Zn6Te2Se3S (P3m1): solving for the pressure at a given minimum direct gap

Question: at which pressure does the minimum direct gap of Zn6Te2Se3S (P3m1) reach 0.41 eV, within 0.01 eV? We answer it with calculations using PBE in VASP 6.6.1. The available settings are 0, 1.5, 3 and 4.5 GPa. There are no runs at any other setting.

The first calculation, at 4.5 GPa, yields 0.50 eV. Too high at an extreme setting means the search can only move one way. The next run uses 3 GPa and returns 0.46 eV. Draw a straight line through the last two points: it hits the target near 1.1 GPa. We take 1.5 GPa, the closest setting, and get 0.40 eV. Inside the tolerance. The search finishes after three runs.